Question: which of 13 films that contain lead has a minimum direct gap of 1.53 eV, within 0.10 eV? We calculate the minimum direct gap with r2SCAN in VASP 6.6.1, one candidate at a time.

Here is the mean nearest-neighbour distance of each candidate, known from earlier calculations:

| candidate | crystal structure | film | mean nearest-neighbour distance (Å) |
|---|---|---|---|
| MgPbTeSe(11-20) | R3m | 4.3 Å | 2.680 |
| Pb5Se2S3(010) | Immm | 12.2 Å | 2.773 |
| PbClF(11-20) | P6_3/mmc | 4.3 Å | 2.448 |
| Sn2Pb3S5(010) | C2/m | 8.8 Å | 2.780 |
| Sn4PbSe5(100) | I4/mmm | 8.5 Å | 2.785 |
| CdPb2S3(100) | Immm | 4.0 Å | 2.569 |
| SnPb2Te2Se(11-20) | P-3m1 | 4.4 Å | 2.887 |
| Pb4Te3S(100) | C2/m | 14.5 Å | 2.956 |
| CdPbSeS(11-20) | P3m1 | 6.1 Å | 2.610 |
| MgPbSeS(11-20) | P-6m2 | 9.9 Å | 2.661 |
| PbF2(010) | Pnma | 3.9 Å | 2.293 |
| PbSe(110) | rock salt | 8.8 Å | 2.858 |
| PbCl2(010) | Pnma | 9.0 Å | 2.767 |

In earlier results for films that contain lead, mean nearest-neighbour distance and minimum direct gap mostly move in opposite directions: a larger mean nearest-neighbour distance, a smaller minimum direct gap. That tells us where to look.

1. We start with PbClF(11-20), which gives 4.52 eV.
2. Above target. Next is PbSe(110), with a larger mean nearest-neighbour distance of 2.858 Å. Result: 1.48 eV.

That fits, so the search stops with this crystal after two runs.